At what pressure does GaB3AsN3 (Cm) reach a volume per atom of 10.82 Å³, to within 0.05 Å³? Calculations with LDA in CP2K 2026.2 can settle this. Only the following settings are available for the runs: 0, 2, 3 and 4 GPa.

I started at 0 GPa, which gives 11.71 Å³. At this point the result is too high. The physics helps here: pressure lowers the volume per atom. So 2 GPa is the sensible next step, and it returns 11.17 Å³. Fitting a straight line to the last two runs suggests 3.3 GPa. The closest setting on offer is 3 GPa, and the result is 10.97 Å³. A linear estimate from the last two runs says about 3.8 GPa. So the next run is at 4 GPa, the nearest available, giving 10.80 Å³. That is within the tolerance, so the search stops here.

To keep things easy to follow, all runs are collected below in the order they were done.

<table>
<tr><th>pressure (GPa)</th><th>volume per atom (Å³)</th></tr>
<tr><td>0</td><td>11.71</td></tr>
<tr><td>2</td><td>11.17</td></tr>
<tr><td>3</td><td>10.97</td></tr>
<tr><td>4</td><td>10.80</td></tr>
</table>